The density as a criterion for choosing among crystals that contain nitrogen

We seek, among 11 crystals that contain nitrogen, a crystal whose density is 14.11 g/cm³, to within 0.30 g/cm³. Candidates are calculated one after another with r2SCAN in GPAW. The following table gives the known mean atomic mass of each candidate.

\begin{tabular}{lrr}
\hline
candidate & structure & mean atomic mass (u) \\
\hline
TiMoN2 & P6\_3/mmc & 43.0 \\
B3AsN2 & P3m1 & 22.6 \\
Sc2AlIn3N6 & P2/m & 45.4 \\
ZrTaWN3 & P3m1 & 83.0 \\
Hf2Ti2VN5 & C2/m & 57.4 \\
ZrTiCN & R3m & 41.3 \\
MoN & NiAs type & 55.0 \\
Hf4Ta2CN5 & P-3m1 & 96.5 \\
NaN3 & C2/m & 16.3 \\
Pt2BrN & P-4m2 & 121.0 \\
NbMo3C2N2 & Pm & 54.1 \\
\hline
\end{tabular}

For crystals that contain nitrogen, previous results link the two properties. A higher mean atomic mass usually comes with a higher density. This guides the choice.

We begin with TiMoN2, which gives 7.26 g/cm³. The value lies below the target. A higher mean atomic mass is called for, and Hf4Ta2CN5, at 96.5 u, gives 14.05 g/cm³. This meets the target of 14.11 g/cm³ within the tolerance. The crystal sought has been found after two runs.